## Finding the share of Ag replaced by Pd that gives Ag (fcc) a chosen lattice parameter a

This section determines the share of Ag replaced by Pd that brings the lattice parameter a of Ag (fcc) to 4.12 Å within 0.01 Å. The calculations use PET-MAD-S 1.6 in UPET. Our calculations admit no settings other than 0, 25, 75 and 100 %.

We begin at 75 % and obtain 3.96 Å. Too low a value and only one run leave the direction open. A second calculation at 100 % returns 3.91 Å. Since the last change leads the wrong way, the next run goes to 0 % on the other side. It yields 4.12 Å. At 0 % the result, 4.12 Å, matches 4.12 Å within the tolerance. This ends the search.